Share of Na replaced by Li as a control parameter for the lattice parameter a of NaRhO2 (R-3m)

The share of Na replaced by Li at which the lattice parameter a of NaRhO2 (R-3m) equals 3.09 Å within 0.01 Å is sought. Calculations are carried out with SevenNet-l3i5 in SevenNet. The available settings are limited to 0, 33.3, 66.7 and 100 %, and no runs are possible at other values.

The search is started at 0 %, where 3.17 Å is found. With the first run made at a limit of the range and its value too high, settings on only one side are left for consideration. 66.7 % is selected next. The result is 3.12 Å. The direction of the last step was correct, but its size was too small. A further step to 100 % gives 3.09 Å. The target is thereby met within the tolerance, so no further runs are made.